**Which of the crystals that contain zinc has the wanted mean nearest-neighbour distance**

Using VASP with PBE+D3(BJ), we calculate the mean nearest-neighbour distance of 13 crystals that contain zinc one at a time, until one reaches 2.624 Å within 0.020 Å.

For every candidate the mean atomic mass is known in advance, as listed below.

| candidate | mean atomic mass (u) |
|---|---|
| ZnBr2 (R-3m) | 75.06 |
| ZnCdSn2O4 (Pmm2) | 59.90 |
| ZnAl2S4 (R3m) | 35.37 |
| Zn2Cd2TeS3 (P3m1) | 72.42 |
| ZnCdAs2S6 (C2) | 52.00 |
| ZnSe2 (Pa-3) | 74.44 |
| Mg2ZnSi3N6 (Cm) | 23.52 |
| ZnHgAsI (P3m1) | 116.95 |
| ZnCd2Cl6 (C2/m) | 55.88 |
| ZnCuSn2O4 (P4mm) | 53.79 |
| Zn4Te2SeS (P3m1) | 78.47 |
| Zn3SeS2 (C222) | 56.54 |
| Zn2In2S5 (P-3m1) | 57.86 |

The choice is guided by what earlier results show for crystals that contain zinc. Within this group, a higher mean atomic mass mostly comes with a larger mean nearest-neighbour distance.

1. The calculation for Zn2In2S5 comes first and gives 2.527 Å.
2. That lies below the target, so we look for a higher mean atomic mass. The choice is ZnCdSn2O4, whose mean atomic mass is 59.90 u, and the result is 2.102 Å.
3. Against our rule of thumb, ZnCdSn2O4 takes us away from the target. Other factors besides the mean atomic mass must matter, and we proceed with the search. We are below the target, and a crystal with a higher mean atomic mass comes next: ZnHgAsI, at 116.95 u. Its result is 2.613 Å.

That matches the target of 2.624 Å, so this is the crystal we wanted, and the search is complete after three runs.